Task: find which of 13 crystals of four elements has an effective hole mass of 0.63 mₑ, within 0.07 mₑ. The effective hole mass is calculated for one candidate at a time with PBEsol in VASP 6.6.1.

Table of minimum direct gaps for all candidates, taken from earlier calculations:

| candidate | structure | minimum direct gap (eV) |
|---|---|---|
| Zn5Te2Se2S | R3m | 0.350 |
| CsSnI2Cl | Pmmm | 1.604 |
| Sc2In2P3F3 | C2 | 0.446 |
| BaCaHf2O6 | I-42m | 4.084 |
| Ca8Bi3AsO2 | Amm2 | 1.144 |
| BaSr2Zr3O9 | P4/mmm | 3.487 |
| BaCaCu4O4 | I-4m2 | 1.618 |
| LuCuNCl | P3m1 | 2.074 |
| Y3AlInN5 | Cm | 1.574 |
| CaTi3Pb2O9 | P4mm | 2.581 |
| Al2GaBN4 | Cm | 3.389 |
| CsPbI2Br | P4/mmm | 1.204 |
| MgHfAl2O6 | I-42m | 2.994 |

Earlier results for crystals of four elements show that those with a larger minimum direct gap mostly have a larger effective hole mass. This guides the choice of candidates. Starting with CsPbI2Br, the calculated effective hole mass is 0.12 mₑ. Below target. The next candidate, LuCuNCl, has a larger minimum direct gap of 2.074 eV and returns 1.99 mₑ. A straight line through the last two results puts the target at a minimum direct gap of about 1.441 eV. Of the remaining candidates, Y3AlInN5 (1.574 eV) is nearest. It gives 0.59 mₑ. The search ends here with this crystal. Total: three runs.